# Which biaxial strain in the (001) plane gives MgNi3C (Pm-3m) the desired density

We ask at which biaxial strain in the (001) plane the density of MgNi3C (Pm-3m) reaches 6.74 g/cm³, within 0.01 g/cm³. PBEsol calculations in VASP answer this. Calculations are available only at -3, -2, -1 and 0 %.

Run one uses 0 % and gives 6.56 g/cm³. Because stretching a crystal usually lowers its density, a result that is too low points to -2 %. That setting gives 6.74 g/cm³. This is within the tolerance of the target, so the search stops.